We look for the share of In replaced by Cd at which InS (Pnnm) has a lattice parameter c of 3.937 Å, within 0.004 Å, using PBEsol calculations in VASP. Calculations are available only at the following settings: 0, 6.25, 12.5 and 25 %.

The first run, at 12.5 %, gives 3.923 Å. This is too low, and one run does not show which way to go. A second run at 6.25 % gives 3.939 Å. With this value inside the tolerance, no further runs are needed.